Among 14 crystals that contain germanium, the goal is a band gap of 2.924 eV, within 0.200 eV. Candidates are calculated individually with GLLB-SC using GPAW. All structures used here come from an earlier relaxation with r2SCAN. For each candidate, the known mean atomic mass is given in the following table.

```
candidate	structure	mean atomic mass (u)
Ba2GeSe2S2	P2_1/m	81.34
Hf5GeN8	R-3m	76.94
Ti3GeO8	Pm	28.69
Si2GeSnO8	C2	31.29
SrGe6N8	Imm2	42.36
Ge2SiN4	R3m	32.77
SiGeO4	F-43m	27.45
TiGeSn2Se4S4	C2	66.84
GeSnN2	Ima2	54.84
Si8GeSn3	C2	54.45
SiGe3C4	P-43m	36.75
SiGe	I2_12_12_1	50.36
Ge4SnTe4Se	Cm	99.86
Si2GeC3	P6_3mc	27.47
```

Among crystals that contain germanium, the earlier results show a trend: a higher mean atomic mass mostly comes with a smaller band gap. This tells us where to look.

Starting with GeSnN2, the calculated band gap is 1.420 eV.

This is too low. Going to a lower mean atomic mass leads to SiGe3C4, at 36.75 u, which gives 2.850 eV.

That is within tolerance, so this crystal is the answer to the search.